# Tuning the electron affinity of Si2N2O (Cmc2_1) by thickness of a film with (110) faces

The target is an electron affinity of 2.96 eV for Si2N2O (Cmc2_1), to within 0.01 eV. The setting varied is thickness of a film with (110) faces, and each run uses PBE+D4 in VASP. Structural relaxation preceded these calculations and was done with PBEsol. Runs exist for 4.7, 9.4, 14.1 and 18.8 Å only.

Starting at 9.4 Å yields 3.04 eV. Since one run cannot show the direction, a second is made at 4.7 Å after this high value. It returns 3.39 eV. The direction was wrong. At 14.1 Å, on the other side, the result is 2.96 eV. The search is complete after three runs, since the result lies within the tolerance.